Problem: at which pressure does the density of Y2Sc3AlN6 (C2/m) reach 5.193 g/cm³, within 0.020 g/cm³? Calculations with PBE in the unnamed plane-wave code answer this. Results can be obtained for 0, 5, 10 and 15 GPa, and for no other settings.

Starting at 10 GPa, the result is 5.075 g/cm³. So far the result is too low, and pressure raises the density. This points to 15 GPa as the next setting. It gives 5.185 g/cm³. The run at 15 GPa gives 5.185 g/cm³ and so meets the target. The search needed two runs.